I wanted to find the strain along [001] under uniaxial stress at which Si7Ge (Amm2) has a volume per atom of 20.533 Å³, give or take 0.007 Å³, and used PBEsol in GPAW 26.7.0 to get there. Keep in mind that I can only compute at -0.5, 0, +0.5 and +1 %.

I started at +0.5 % and got 20.487 Å³. At this point the value is too low. Since stretching a crystal usually gives it more volume, I moved to +1 %, which gave 20.532 Å³. Since this is within the tolerance, I ended the search here.